## Data for KLaSn2O6 (P4/mmm): volume per atom against biaxial strain in the (001) plane

Sought: the biaxial strain in the (001) plane that gives KLaSn2O6 (P4/mmm) a volume per atom of 13.445 Å³, within 0.020 Å³. All runs were made with r2SCAN in GPAW. No settings other than 0, +0.8, +1.6 and +2.4 % were considered in the calculations.

The first run, at 0 %, gives 13.313 Å³. The next run used +1.6 %, which gave 13.609 Å³. This setting was chosen on the side indicated by physics, since stretching a crystal usually gives it more volume and the preceding value was too low. A straight line through the last two runs reaches the target at about +0.71 %. The nearest available setting is +0.8 %, which gives 13.459 Å³. The target 13.445 Å³ is thereby reached within the tolerance, and no further runs were made.